# Search of crystals of 5 elements for a given band gap

Search across 12 crystals of 5 elements. Target band gap: 3.2 eV ± 0.1 eV. Each candidate is run with r2SCAN in VASP.

For each candidate, formation energy is already known from earlier calculations:

| candidate | formation energy (eV/atom) |
|---|---|
| KNbZnWO6 (F-43m) | -2.1758 |
| Li2ZnGeSe2S2 (Fmm2) | -0.9615 |
| BaMgZrHfO6 (I-4) | -3.4103 |
| Zr2HfTiS6O2 (C2) | -1.9125 |
| Cs2CdPbBr3Cl3 (Pmmm) | -1.6700 |
| Al4Tl4Sb3AsP4 (P3m1) | -0.0759 |
| Ba2Zr4SnPbO12 (Amm2) | -3.1804 |
| BaScNbPbO6 (R3) | -3.0144 |
| ScAlCdTe2S2 (C2) | -1.0557 |
| Cd3Pb9Te6SeS5 (Cm) | -0.5548 |
| Al2GaCd3As3Se3 (Cm) | -0.6374 |
| MgHfTiPbO6 (F-43m) | -2.7559 |

Guide for the selection: in earlier results for crystals of 5 elements, formation energies and band gaps mostly move in opposite directions.

KNbZnWO6 is run first and gives 0.0 eV.

This lies below the target. A crystal with a lower formation energy is tried next: BaMgZrHfO6, at -3.4103 eV/atom. The result is 4.5 eV.

From a linear estimate, the target lies at a formation energy of about -3.0537 eV/atom. BaScNbPbO6 has -3.0144 eV/atom and yields 3.2 eV.

This crystal is the one the search was looking for.